The pressure at which CaGeH2O4 (I-42d) reaches a set minimum direct gap

The task is to find the pressure at which the minimum direct gap of CaGeH2O4 (I-42d) reaches 5.42 eV, within 0.02 eV. Calculations with LAK in VASP 6.6.1 answer this. The crystal structures had been relaxed with r2SCAN before these calculations. Calculations are available only at 0, 3, 6 and 9 GPa.

The first run is at 9 GPa. It gives 5.52 eV.

The first run used an extreme setting. Its value was too high. Only settings on one side remain. The next run uses 3 GPa. It gives 5.28 eV.

By a straight line through the last two results, the target lies at about 6.5 GPa. Of the available settings, 6 GPa is nearest. It yields 5.41 eV.

The target of 5.42 eV is reached within the tolerance. The search ends after three runs.

Below, each run appears as one row. The rows follow the order in which the runs were made.

```
pressure (GPa)	minimum direct gap (eV)
9	5.52
3	5.28
6	5.41
```